At which biaxial strain in the (0001) plane does ZrSnSe4 (P-3m1) attain a band gap of 0.209 eV, within a tolerance of 0.001 eV? Calculations with PBE+D3(BJ) in VASP are used to answer this. The set of admissible settings is restricted to -2.4, -1.2, 0, +1.2 and +2.4 %.

The search begins at 0 %, where the result is 0.203 eV. The value falls short of the target, but one run alone does not indicate the direction of change. A second calculation at +2.4 % gives 0.211 eV. The target lies between the results at 0 % and +2.4 %, so the next run is made at +1.2 %, between the two. It gives 0.209 eV. The run at +1.2 % gives 0.209 eV, which satisfies the target of 0.209 eV. The search is complete after three runs.